### Searching among crystals that contain titanium for a prescribed density of states near the Fermi level

Which of 12 crystals that contain titanium has a density of states near the Fermi level of 0.67 states/eV per atom, within 0.03 states/eV per atom? Calculations with AM05 in SIESTA 5.4.2 answer this, one candidate at a time. The mean nearest-neighbour distance of each candidate is already known from earlier calculations and is listed in the following table.

```
candidate	structure	mean nearest-neighbour distance (Å)
Ti2NiMo	Heusler	2.63
ScTiBi2O6	Amm2	2.00
Ti2Ag	I4/mmm	2.81
Ti2CuMo	Heusler	2.66
TiZn	R-3m	2.72
TiAlMo2	P4/mmm	2.63
Ti3NiSi4	Pm	2.44
ZrTiH2	Pmmm	1.91
TiNb2Al	P4/mmm	2.80
TiFeSb	half-Heusler	2.55
ZrTi4N5	Immm	2.11
Zr2TiVSi4	Pmm2	2.57
```

The candidates are chosen with a rule drawn from earlier results for crystals that contain titanium, in which those with a larger mean nearest-neighbour distance have mostly shown a higher density of states near the Fermi level.

For the first candidate, Ti2NiMo, the density of states near the Fermi level is found to be 0.52 states/eV per atom. To raise the result, a crystal with a larger mean nearest-neighbour distance is chosen, namely Ti2Ag at 2.81 Å, and it yields 0.69 states/eV per atom. That agrees with 0.67 states/eV per atom within the tolerance, so this crystal is the one we were looking for.